Shear modulus as a selection criterion for crystals that contain strontium

A shear modulus of 15.71 GPa, within 2.00 GPa, is the target of this search among 11 crystals that contain strontium. For each candidate, the shear modulus is obtained from a separate SevenNet-l3i5 calculation in SevenNet. Below, each candidate is listed with its formation energy from earlier calculations.

| candidate | structure | formation energy (eV/atom) |
|---|---|---|
| Sr2Li2AlSn | P6_3mc | -0.3053 |
| BaSrZrTiO6 | Pmm2 | -3.1614 |
| Sr2Cd5Cu5 | P-6m2 | -0.1009 |
| BaSrZr2O6 | Pmn2_1 | -3.2268 |
| Ba2SrNb3O9 | Cmmm | -2.7631 |
| SrAl2Ge2O8 | P-3 | -2.4686 |
| Ba2Sr2P2O | I4/mmm | -1.5696 |
| NaSr2AuO4 | P4/mmm | -1.7891 |
| SrHfP2 | R-3m | -1.1584 |
| SrCaMg4Bi4 | P2/m | -0.5379 |
| SrCa2Sb2 | P-3m1 | -1.0121 |

In earlier results for crystals that contain strontium, the shear modulus is mostly lower when the formation energy is higher. The selection of candidates is based on this. As the first candidate, SrHfP2 is calculated, and its shear modulus comes out as 43.10 GPa. The last result exceeds the target. A candidate with a higher formation energy is therefore calculated: Sr2Cd5Cu5 (-0.1009 eV/atom), which yields 16.67 GPa. The target is thereby met within the tolerance, and this crystal is taken as the one looked for.